### Strain along [1-100] under uniaxial stress needed for a chosen minimum direct gap in MoSeS (P6_3mc)

At which strain along [1-100] under uniaxial stress does the minimum direct gap of MoSeS (P6_3mc) reach 1.68 eV, within 0.01 eV? We answer this with LDA calculations in GPAW. The available settings are -0.8, 0, +0.8 and +1.6 %. No other settings can be run.

First run: 0 %, giving 1.64 eV.

Below target. With only one run the direction is unclear, so we test -0.8 %, which gives 1.68 eV. This lies within the tolerance of the target. The search took two runs.